A series of PBE calculations in VASP 6.6.1 was undertaken to establish the pressure at which the change in volume per atom of Mn3CdTe4 (P-3m1) lies within 0.40 % of −9.90 %. The runs are restricted to 1.5, 3, 4.5 and 6 GPa, and no other settings are available.

The initial run was made at 3 GPa and produced −5.51 %. The result lies above the target. Since one run alone does not indicate the direction of change, a further calculation was performed at 4.5 GPa. It gave −7.90 %. A straight line through the last two runs reaches the target at about 5.8 GPa. The nearest available setting is 6 GPa, which gave −10.12 %. The search is therefore complete, having required three runs in total.

The table below gives the complete record of runs, arranged in the order in which they were made.

| pressure (GPa) | change in volume (%) |
|---|---|
| 3 | −5.51 |
| 4.5 | −7.90 |
| 6 | −10.12 |